**A target volume per atom and where to find it among crystals that contain caesium**

The goal is a volume per atom of 44.79 Å³, within 1.00 Å³, found among 15 crystals that contain caesium. The volume per atom of each candidate is calculated in turn with optB88-vdW in CP2K. The table below gives the mean atomic mass of each candidate, which is known beforehand.

<table>
<tr><th>candidate</th><th>structure</th><th>mean atomic mass (u)</th></tr>
<tr><td>CsCl</td><td>CsCl type</td><td>84</td></tr>
<tr><td>Cs2SnI6</td><td>Fm-3m</td><td>127</td></tr>
<tr><td>CsSnICl2</td><td>P4/mmm</td><td>90</td></tr>
<tr><td>Cs2AlAgCl6</td><td>Fm-3m</td><td>61</td></tr>
<tr><td>Cs2PtBr6</td><td>Fm-3m</td><td>104</td></tr>
<tr><td>CsSnI2Cl</td><td>P4/mmm</td><td>108</td></tr>
<tr><td>Cs2NaInCl6</td><td>Fm-3m</td><td>62</td></tr>
<tr><td>CsI3</td><td>Pnma</td><td>128</td></tr>
<tr><td>Cs4Bi3Cl3</td><td>Cm</td><td>126</td></tr>
<tr><td>Cs2Pd3S4</td><td>Fmmm</td><td>79</td></tr>
<tr><td>Cs2PtC2</td><td>P-3m1</td><td>97</td></tr>
<tr><td>Cs2LiBiCl6</td><td>Fm-3m</td><td>69</td></tr>
<tr><td>Cs2PtH3F3</td><td>Fmm2</td><td>58</td></tr>
<tr><td>Cs2SeBrF6</td><td>Fm-3m</td><td>54</td></tr>
<tr><td>Cs2SnBr4Cl2</td><td>I4/mmm</td><td>86</td></tr>
</table>

In earlier results for crystals that contain caesium, the volume per atom was mostly larger where the mean atomic mass was higher. This helps decide which candidate to try.

1. We start with CsSnICl2 and get 40.16 Å³.
2. The last result sits below the target. Next comes Cs2PtBr6, with its higher mean atomic mass of 104 u, and it gives 33.71 Å³.
3. This time the mean atomic mass misled, and the result for Cs2PtBr6 moved away from the target. The search goes on. Since the result is too low, we turn to CsI3, which has a higher mean atomic mass (128 u). It gives 47.99 Å³.
4. The linear estimate is a mean atomic mass of about 123 u. Cs4Bi3Cl3, whose mean atomic mass is 126 u, comes nearest and gives 47.57 Å³.
5. The result is too high. We move to CsSnI2Cl, whose mean atomic mass is lower at 108 u, and get 44.73 Å³.

This is the crystal we were looking for, so the search stops here.